Among 14 films with (110) faces, the search looks for one whose ionisation energy comes to 4.47 eV, give or take 0.10 eV, calculating candidates one by one with PBEsol in the unnamed plane-wave code.

Each candidate's band gap has been calculated before, and those values are collected below.

```
candidate       crystal structure    film  band gap (eV)
Li4HN(110)                 I4_1/a   8.5 Å            1.9
ZrO2(110)                  P2_1/c  10.9 Å            3.7
Lu2Si2O7(110)                C2/m   5.3 Å            3.5
AlAs(110)             zinc blende   6.0 Å            0.2
AlN(110)              zinc blende  18.6 Å            2.8
CdS(110)              zinc blende  18.5 Å            1.3
TiO2(110)                    Pbcn  10.5 Å            2.6
Cs2PtH3F3(110)               Fmm2  12.4 Å            2.5
ScPdSb(110)          half-Heusler   4.4 Å            0.5
HfSiO4(110)              I4_1/amd   9.3 Å            4.5
Pb7Se2S5(110)                C2/m   8.2 Å            1.0
LaNbO4(110)                  C2/c   4.9 Å            4.2
LiCl(110)               rock salt  19.7 Å            5.2
MgZn4O5(110)               I4/mmm   4.3 Å            1.1
```

Earlier results for films with (110) faces offer a useful guide: among them, a larger band gap mostly goes with a higher ionisation energy. That pattern shapes the choice of which candidate to try. The calculation begins with LaNbO4(110) and returns 7.01 eV. That is too high, so the next candidate should have a smaller band gap: Pb7Se2S5(110), with 1.0 eV. It gives 4.73 eV. Joining the last two results with a straight line points to a band gap of about 0.6 eV. Among those still untried, ScPdSb(110) (0.5 eV) is nearest, and its result is 4.04 eV. After three runs, the search ends without a match. Judging by the results gathered so far and the rule that steered the search, the crystal we are looking for should have its band gap somewhere between 0.5 eV and 1.0 eV, yet none of the candidates still untried falls in that window. The nearest result came from Pb7Se2S5(110), at 4.73 eV.